Finding a crystal with a chosen density among crystals of space group R3

The density should be 4.422 g/cm³, within 0.200 g/cm³. Candidates: 13 crystals of space group R3, calculated in turn with r2SCAN in VASP 6.6.1.

The mean atomic mass is already known for every candidate:

| candidate | mean atomic mass (u) |
|---|---|
| Hf2ZnCuO6 | 58.19 |
| Ru4Si3C | 62.57 |
| NaHf2BiO6 | 68.49 |
| TiNi4Si3 | 45.86 |
| Ni3RuSi4 | 48.69 |
| Mg2TiGeO6 | 26.51 |
| LaFeBi2O6 | 70.87 |
| La2LuScO6 | 59.37 |
| Sc3GaO6 | 30.06 |
| LaLuScAlO6 | 48.18 |
| Li2TaBiO6 | 49.98 |
| Ru4SiC3 | 58.55 |
| Zr3Ge3N8 | 43.12 |

Among crystals of space group R3, a higher mean atomic mass has mostly gone with a higher density in earlier results. The search uses this to pick candidates.

The first candidate is Hf2ZnCuO6. Its density comes out as 8.472 g/cm³. Above target. Next is Mg2TiGeO6, with a lower mean atomic mass of 26.51 u: 4.445 g/cm³. The result is close enough to 4.422 g/cm³, and the search ends with this crystal.